### Searching crystals that contain magnesium for a crystal with a chosen minimum direct gap

One of 12 crystals that contain magnesium is wanted with a minimum direct gap of 1.41 eV, within 0.10 eV. Candidates are calculated one at a time with PBE, using Quantum ESPRESSO. What earlier calculations tell us about the volume per atom of the candidates is summarised in this table.

```
candidate           structure  volume per atom (Å³)
MgZn2CdSe4              P-42m                 25.84
Mg3Br4F2               I4/mmm                 26.25
MgHgS2                   P3m1                 25.00
Mg2TiO4                spinel                 10.83
SrLi2MgP2O8               P-3                 10.98
MgTiO3                    R-3                 10.53
BaMg2As2                P-3m1                 27.47
Li2MgSi2O6                R-3                 10.60
Mg4PdO6                  R-3c                 11.26
MgHfO3       cubic perovskite                 13.49
MgGa4CdO8               F-43m                 11.38
Li2MgPbP2O8               P-3                 11.18
```

For crystals that contain magnesium, previous calculations show that those with a larger volume per atom usually have a smaller minimum direct gap, and the search makes use of this trend.

To start with, SrLi2MgP2O8 is calculated and gives 5.79 eV. Being too high, the result points towards a larger volume per atom, so BaMg2As2 is tried next. Its volume per atom is 27.47 Å³, and it yields 1.35 eV. That is within the tolerance, so this crystal is the one the search was looking for, found after two runs.